The shear strain between [100] and [001] is sought at which the mean nearest-neighbour distance of TiCu (P4/nmm) comes to 2.5947 Å, to within 0.0020 Å. Runs use HSE06 with the unnamed code. The answer is limited to the computed settings, which are 0, +1.5, +3 and +4.5 %.

The first run, at +1.5 %, gives 2.5785 Å. This is too low, and one run does not show which way to go, so a second run is made at +3 %. It gives 2.5634 Å.

A straight line through the last two runs reaches the target at about −0.1 %. The nearest available setting, 0 %, gives 2.5936 Å. This satisfies the tolerance. No more settings are tried.